The question was which of 9 crystals of the Cu3Au type that contain mercury has an elastic constant C11 of 123.5 GPa, within 6.0 GPa. I calculated the elastic constant C11 one candidate at a time with PBEsol in VASP. Here is the volume per atom for each candidate, taken from earlier calculations:

| candidate | volume per atom (Å³) |
|---|---|
| NaHg3 | 23.25 |
| Ag3Hg | 17.62 |
| HgPd3 | 15.72 |
| ZrHg3 | 20.87 |
| Li3Hg | 17.07 |
| Ti3Hg | 16.95 |
| TaHg3 | 19.42 |
| LaHg3 | 25.53 |
| Mg3Hg | 20.65 |

Earlier results for crystals of the Cu3Au type that contain mercury show that those with a larger volume per atom mostly have a lower elastic constant C11, so I used that to guide the choice.

The first candidate was TaHg3, and its elastic constant C11 came out as 178.3 GPa. With the result too high, NaHg3 came next because of its larger volume per atom (23.25 Å³). It gave 38.8 GPa. Going by a straight line through the last two results, a volume per atom of about 20.92 Å³ should hit the target. That made ZrHg3, with 20.87 Å³, the next choice, and it gave 124.0 GPa. This one fits, and the search ended after three runs.